For ThZrTiO6 (Cm), which strain along [100] under uniaxial stress brings the transverse strain to -0.282 %, give or take 0.060 %? We find out by running r2SCAN in the unnamed code. Keep in mind that the runs are limited to -1.6, -0.8, +0.8 and +1.6 %.

Our first calculation is at -0.8 %, and it gives 0.275 %.

So far the result is too high. We know that a crystal that is stretched in one direction usually shrinks across it. That points us to +0.8 %, and this run gives -0.290 %.

This is within the tolerance, and no further runs are needed.